**Crystals of space group Cm that contain phosphorus: screening for a given band gap**

The question is which of 11 crystals of space group Cm that contain phosphorus has a band gap of 1.5 eV, within 0.1 eV. I calculated candidates one at a time using PBE in Quantum ESPRESSO 7.5.

The table below gives the formation energy of each candidate, taken from earlier calculations.

| candidate | formation energy (eV/atom) |
|---|---|
| In6PN5 | 0.1143 |
| Al4Ga4P7N | −0.4726 |
| Ga4B3P7 | −0.2544 |
| Al4GaIn3As2P6 | −0.4147 |
| Al6Ga2SbP7 | −0.4908 |
| Ga5Sb2PN2 | −0.0364 |
| AlGa4P4N | −0.3760 |
| In6AsP5 | −0.1303 |
| GaIn4Sb4P | −0.1331 |
| AlIn5As4P2 | −0.2706 |
| Al4GaAsP4 | −0.5666 |

The choice follows a trend seen earlier among crystals of space group Cm that contain phosphorus, where a higher formation energy mostly goes with a smaller band gap.

1. For In6PN5, the first one I calculated, the band gap is 0.0 eV.
2. Since the result is below the target, I picked Al4GaAsP4, with a lower formation energy of −0.5666 eV/atom. Its result is 1.5 eV.

This crystal fits the target within the tolerance, and I stopped the search after two runs.